## Finding the biaxial strain in the (001) plane that gives Na3Ag3I2O2 (P-4m2) its target strain normal to the plane

Goal: find the biaxial strain in the (001) plane at which the strain normal to the plane of Na3Ag3I2O2 (P-4m2) reaches 2.23 %, within 0.20 %. We run MACE-MPA-0 calculations in MACE 0.3.16. The only settings we can calculate are -2, -1, +1 and +2 %.

We start at +1 % and get -1.01 %. We know that a crystal that is stretched in a plane usually gets thinner across it. With the value too low, the next setting is -1 %, and it returns 1.06 %. Drawing a straight line through the last two points puts the target near -2.1 %. At -2 %, the nearest option, we obtain 2.24 %. That lies close enough to 2.23 %, and the search ends after three runs.